Ir (fcc): pressure for a specified transverse speed of sound

The pressure that brings the transverse speed of sound of Ir (fcc) to 3.364 km/s ± 0.006 km/s is sought, using PBEsol in Quantum ESPRESSO 7.5. Runs are possible only at 0, 4, 8 and 12 GPa.

Run 1 is at 4 GPa: 3.323 km/s. The result falls short of the target. A second run at 8 GPa, to find the direction, gives 3.362 km/s. The target is met within the tolerance, which ends the search.